The question addressed was at what biaxial strain in the (001) plane the Fermi velocity of MoGe2 (I4/mmm) would be 3.81 ×10⁵ m/s, with a tolerance of 0.01 ×10⁵ m/s. It was answered by a series of PBE calculations in GPAW 26.7.0. Runs were possible only at the following settings: -0.5, 0, +0.5 and +1 %.

The first run, at 0 %, gave 3.87 ×10⁵ m/s. The value was above the target. To establish the direction of change, a second run was made at -0.5 %, and it gave 3.92 ×10⁵ m/s. A straight line through the last two results reached the target at about +0.60 %. The nearest available setting was +0.5 %, which gave 3.81 ×10⁵ m/s. This value satisfied the tolerance set for the target, and the search finished after three runs in total.